Which of 8 films that contain silver has an ionisation energy of 3.83 eV, within 0.10 eV? Candidates are calculated one at a time with PBE in CP2K. For the structures, a prior r2SCAN relaxation was used. Band gaps for each candidate, from earlier calculations:

```
candidate      crystal structure    film  band gap (eV)
InAgS2(110)                I-42d   6.3 Å           1.59
Ag2CO3(001)               P2_1/m   9.8 Å           1.11
InAgSe2(110)               I-42d   6.4 Å           1.45
BaAgBi(11-20)           P6_3/mmc   9.8 Å           0.40
SrAgAs(11-20)           P6_3/mmc   4.4 Å           0.64
Ag3PS4(100)               Pmn2_1  15.1 Å           1.61
AgGaS2(110)                I-42d   4.1 Å           2.57
Ag4WO4(001)               I4/mmm   7.3 Å           0.16
```

Previous data on films that contain silver link a larger band gap to a higher ionisation energy in most cases, and that steers which candidate comes next.

The search starts with AgGaS2(110), whose ionisation energy comes out at 6.35 eV.

Too high. Next is SrAgAs(11-20), which has a smaller band gap (0.64 eV), giving 3.77 eV.

Close enough to 3.83 eV. This crystal is the one, found after two runs.